Of 11 crystals of space group Cmcm, the aim was to identify one with a bulk modulus of 33 GPa, to within 8 GPa. The bulk modulus was obtained with PBEsol in VASP 6.6.1, candidate by candidate.

Values of the volume per atom for all candidates came from earlier calculations and are shown below.

| candidate | volume per atom (Å³) |
|---|---|
| K2PdAs2 | 27.53 |
| SrPb | 35.41 |
| AlMoB | 11.48 |
| VAlB | 10.77 |
| K2AuAs | 28.81 |
| TlCl | 29.03 |
| HfPt | 18.20 |
| ScSi | 17.66 |
| LiTi2N3 | 10.96 |
| AlWB | 11.50 |
| BaPd | 28.87 |

Among crystals of space group Cmcm, earlier results had shown that a larger volume per atom was mostly accompanied by a lower bulk modulus. I used this to choose the next candidate. For the first candidate, LiTi2N3, the calculation gave a bulk modulus of 141 GPa. To bring the value down, the search moved to a larger volume per atom: HfPt, with 18.20 Å³, gave 196 GPa. With HfPt, the value moved further from the target, against expectation. This indicated that other factors besides the volume per atom played a part, and the search continued. Since the result was too high, the next candidate was chosen with a larger volume per atom. This was SrPb (35.41 Å³), which gave 31 GPa. This was the crystal that had been sought, and the search ended there.